Among 9 crystals that contain strontium, a crystal with a volume per atom of 24.7 Å³ within 1.0 Å³ is sought. The volume per atom is obtained for one candidate after another from PBEsol calculations in VASP 6.6.1.

Known values of the mean atomic mass for the candidates are as follows.

```
candidate	structure	mean atomic mass (u)
SrO	CsCl type	51.81
BaSrO2	R-3m	64.24
Sr2Sb3P	P-3m1	95.25
NaSrI3	cubic perovskite	98.26
SrHfO3	cubic perovskite	62.82
SrAlSi	P-6m2	47.56
Sr3Ca	Cu3Au type	75.73
SrCl2	CdI2 type	52.84
Sr2NbInO6	Fm-3m	47.90
```

Among crystals that contain strontium, a higher mean atomic mass has in earlier results mostly gone with a larger volume per atom. The choice of candidates is guided accordingly.

The first candidate is Sr2Sb3P, whose volume per atom comes out as 28.8 Å³.

Since the result exceeds the target, the next candidate should have a lower mean atomic mass. This is Sr3Ca (75.73 u), which gives 48.9 Å³.

The value for Sr3Ca departs from the target in the direction opposite to that expected. Factors other than the mean atomic mass are therefore involved. The search is continued. With the result too high, a candidate with a lower mean atomic mass is selected, namely SrAlSi at 47.56 u. It yields 24.1 Å³.

This is the crystal in question, and no further candidates are examined.